The question is which strain along [1-100] under uniaxial stress brings the transverse strain of SiO2 (P3_221) to 0.15 %, within 0.03 %. It is answered with PBEsol in VASP. Values are available at -3, -1.5, +1.5 and +3 %. Other settings have no entries.

The first run, at -3 %, gives 0.30 %.
Because a crystal that is stretched in one direction usually shrinks across it, a value that is too high calls for a move to -1.5 %. The run with -1.5 % gives 0.16 %.
That is within the tolerance. In total the search took two runs.